Screening of films that contain arsenic by ionisation energy

Which of 9 films that contain arsenic has an ionisation energy of 5.145 eV, within 0.040 eV? The ionisation energy is calculated for one candidate at a time, with PBE in VASP. Earlier calculations provide the mean nearest-neighbour distance of every candidate. The values are shown below.

```
candidate          crystal structure                     film  mean nearest-neighbour distance (Å)
In5Sb2As3(110)                     –  11 Å, Sb at the surface                               2.6820
LiCdAs(110)             half-Heusler                    4.5 Å                               2.6645
Al3Ga2As3P2(100)                Imm2                    6.0 Å                               2.3997
Al4AsP3(11-20)                   R3m                    7.9 Å                               2.3607
Al3SbAsP(010)                   Imm2                    4.1 Å                               2.4143
Al2In3As4P(11-20)                R3m                    4.2 Å                               2.4937
Ga5Sb3As2(110)                     –  11 Å, As at the surface                               2.5906
Al4InAs2P3(11-20)                R3m                    8.0 Å                               2.3931
Ga2SbAs(11-20)                   R3m                    6.4 Å                               2.5348
```

Among films that contain arsenic, a larger mean nearest-neighbour distance has mostly been found together with a lower ionisation energy in earlier results, and the selection was guided accordingly.

The first candidate is Al4AsP3(11-20), and its ionisation energy comes out as 5.634 eV.

A crystal with a larger mean nearest-neighbour distance is required, as the last value is too high. Al2In3As4P(11-20), whose mean nearest-neighbour distance is 2.4937 Å, yields 5.373 eV.

A straight line through the last two results puts the target at a mean nearest-neighbour distance of about 2.6099 Å. Of the remaining candidates, Ga5Sb3As2(110) comes closest with 2.5906 Å, and it gives 4.621 eV.

A straight line through the last two results puts the target at a mean nearest-neighbour distance of about 2.5231 Å. Of the remaining candidates, Ga2SbAs(11-20) comes closest (2.5348 Å), and it gives 4.782 eV.

Outcome of the search: no match found. The interval from 2.4937 Å to 2.5348 Å in mean nearest-neighbour distance was pointed to by the data and by the selection rule, and no untried candidate is located there. The closest value, 5.373 eV, belongs to Al2In3As4P(11-20).